For BaZr2PbO6 (Pmm2), the strain along [001] under uniaxial stress is varied until the density reaches 7.11 g/cm³ within 0.01 g/cm³. Each run is a PBEsol calculation in VASP. No values are stored for settings other than -1.6, -0.8, 0, +0.8 and +1.6 %.

Starting at 0 % gives a value of 7.08 g/cm³.

So far the result is too low, and stretching a crystal usually lowers its density. This points to -1.6 % as the next setting. It gives 7.14 g/cm³.

A linear estimate from the previous two runs gives about -0.80 %. Next comes -0.8 %, the nearest available setting, with 7.11 g/cm³.

This is within the tolerance, so the search ends here.

All runs from the description above are collected here in the order of execution.

```
strain (%)  density (g/cm³)
0                      7.08
-1.6                   7.14
-0.8                   7.11
```